Our aim was to locate the strain along [0001] under uniaxial stress at which HfB2 (P6/mmm) has a volume per atom of 10.043 Å³, allowing a deviation of 0.020 Å³, and we did this through a series of PBE calculations in Quantum ESPRESSO. The calculations could only be carried out at -3, -1.5, 0, +1.5 and +3 %, so the answer has to be read from these settings.

Our starting point was 0 %, where the calculation gave 9.959 Å³.

Since stretching a crystal usually gives it more volume, and the value found so far was too low, the search shifted to +3 %, where the result was 10.153 Å³.

The last two runs, joined by a straight line, point to about +1.3 %. At +1.5 %, the nearest setting we could use, the calculation gave 10.054 Å³.

The result matches the target of 10.043 Å³ within the tolerance, and with three runs made the search was finished.

For reference, every run mentioned above is collected in the following table in the order it was carried out.

| strain (%) | volume per atom (Å³) |
|---|---|
| 0 | 9.959 |
| 3 | 10.153 |
| 1.5 | 10.054 |